## Screening of crystals of space group P-43m for a target Young's modulus

Which of 9 crystals of space group P-43m has a Young's modulus of 268 GPa, within 10 GPa, is determined by calculating the Young's modulus for one candidate at a time with r2SCAN in the unnamed code. The mean nearest-neighbour distance of each candidate is known from earlier calculations and is listed below.

```
candidate   mean nearest-neighbour distance (Å)
Y3ZnTlP4                                  2.631
Si3Ge4Sn                                  2.446
V4Fe4BiSb3                                2.495
Ga4PN3                                    2.034
B4PN3                                     1.665
In4PN3                                    2.239
SiSn3C4                                   2.022
Al4PN3                                    1.992
Zn3Sb2P4                                  2.559
```

The choice is guided by earlier results for crystals of space group P-43m, in which a larger mean nearest-neighbour distance mostly came with a lower Young's modulus.

For Si3Ge4Sn, the first candidate, a Young's modulus of 131 GPa is obtained. With the result too low, In4PN3 is calculated next, as its mean nearest-neighbour distance of 2.239 Å is smaller. The value obtained is 119 GPa. For In4PN3, the result departs from the target, against the expected tendency. This shows that more than the mean nearest-neighbour distance is involved. The search proceeds. A smaller mean nearest-neighbour distance is sought because the last value is too low. The candidate SiSn3C4 (2.022 Å) is taken and gives 265 GPa. The target of 268 GPa is met, so this is the crystal that was looked for.